### MgHgS2 (P-4m2): strain normal to the plane as a function of biaxial strain in the (001) plane

Which biaxial strain in the (001) plane gives MgHgS2 (P-4m2) a strain normal to the plane of 1.6 %? The tolerance is 0.3 %. Runs with PBE in VASP 6.6.1 settle this. The permitted settings are -2, -1, +1 and +2 %. Runs at other settings are not possible.

Run one is at +2 %. It gives −3.0 %. The value so far is too low. It is known that a crystal that is stretched in a plane usually gets thinner across it. The next setting is chosen on the side this points to. That setting is +1 %. It gives −1.5 %. A straight line through the last two runs reaches the target at about −1.1 %. The nearest available setting is −1 %. It gives 1.5 %. This is close enough to the target. No further runs are needed.